# A search over the biaxial strain in the (001) plane for a target density in Ba2ZrPbO6 (I4/m)

For Ba2ZrPbO6 (I4/m), the task is to find the biaxial strain in the (001) plane at which the density comes to 7.043 g/cm³, give or take 0.010 g/cm³. The runs were done with MACE-MPA-0 in MACE 0.3.16. One thing to be aware of is that the setting cannot be varied freely. Runs are possible at -0.8, 0, +0.8 and +1.6 % and at no other values.

I started at +1.6 %, which gives 6.867 g/cm³. The current result is too low, and stretching a crystal usually lowers its density. Putting those two together, the next setting to try was +0.8 %. It gave 6.938 g/cm³. That step went the right way but not far enough, so the next run is at 0 %, further on. It gives 7.008 g/cm³. The direction was right and the step too small, so the next run goes further, to −0.8 %, with the result 7.076 g/cm³. The search ends without a match. The target of 7.043 g/cm³ falls between the results for the neighbouring settings −0.8 % and 0 %, and both miss it by more than the tolerance. −0.8 % comes closest, with 7.076 g/cm³. Interpolating linearly, the target would be reached at roughly −0.41 %.